# The minimum direct gap of Mg2GeO4 (spinel) as a function of biaxial strain in the (001) plane

Calculations with HSE06@PBE in GPAW were used to determine the biaxial strain in the (001) plane for which Mg2GeO4 (spinel) reaches a minimum direct gap of 5.14 eV, within 0.01 eV. The geometries used here come from earlier relaxations with PBEsol. The available runs are restricted to 0, +0.75, +1.5 and +2.25 %, and intermediate settings were not computed.

A first calculation at +1.5 % yields 4.98 eV. As the result is too low and the direction is not yet known, a second run at +0.75 % followed, giving 5.05 eV. A linear estimate from the last two runs points to about -0.21 %. We used 0 %, as near to this as possible, and found 5.14 eV. That is close enough to the target, 5.14 eV, and the search stops here after three runs.

Taken together, the runs described above are shown in the table below in the sequence in which they were done.

```
strain (%)  minimum direct gap (eV)
1.5                            4.98
0.75                           5.05
0                              5.14
```